This section concerns the pressure needed for the volume per atom of NiCu7 (Cmmm) to reach 11.054 Å³, within a tolerance of 0.050 Å³. I ran PBE calculations in GPAW at successive settings. Calculations can be carried out only at the following settings: 0, 4, 8, 12 and 16 GPa.

The first run, at 4 GPa, gave 11.576 Å³. The value obtained so far was too high. Since pressure lowers the volume per atom, I chose 8 GPa as the next setting, which gave 11.314 Å³. A straight line through the last two runs reaches the target at about 12.0 GPa. The nearest available setting is 12 GPa, which gave 11.084 Å³. The result agrees with the target within the tolerance, and the search was complete after three runs.